Which of the crystals of space group Cm that contain phosphorus has the wanted Debye temperature

Among 13 crystals of space group Cm that contain phosphorus, we look for a Debye temperature of 336.7 K within 10.0 K. Candidates are run one after another, with PBE in the unnamed plane-wave code. We already have the mean atomic mass for each crystal, listed below.

```
candidate      mean atomic mass (u)
Ga4In2As3P3                    68.9
Ga5InP6                        54.1
GaIn2P3                        65.4
Al3InSb2P2                     62.7
AlInSbP                        73.6
Al6Sb3AsP2                     55.3
Al3In3Bi3AsP2                  99.1
Ca2Be4As3P                     37.2
Al2Ga4As3P3                    54.2
In6SbAs3P2                     91.4
Al4In2As5P                     61.9
AlGaIn2P4                      56.3
Ca2Be4AsP3                     28.4
```

We use a trend from earlier results for crystals of space group Cm that contain phosphorus: where the mean atomic mass is higher, the Debye temperature is mostly lower.

First candidate: Ga4In2As3P3, with 323.4 K. Below target. GaIn2P3 has a lower mean atomic mass, 65.4 u, and gives 322.9 K. This breaks the rule of thumb: GaIn2P3 lands further from the target. The mean atomic mass is only a rough guide. The search goes on. Since the result is too low, the next candidate has a lower mean atomic mass: Al3InSb2P2, at 62.7 u, giving 321.9 K. For Al3InSb2P2, the value moved away from the target. The mean atomic mass does not explain everything, so we keep searching. Since the result is too low, the next candidate has a lower mean atomic mass: Al4In2As5P, at 61.9 u, giving 332.6 K. This crystal is the one we were looking for.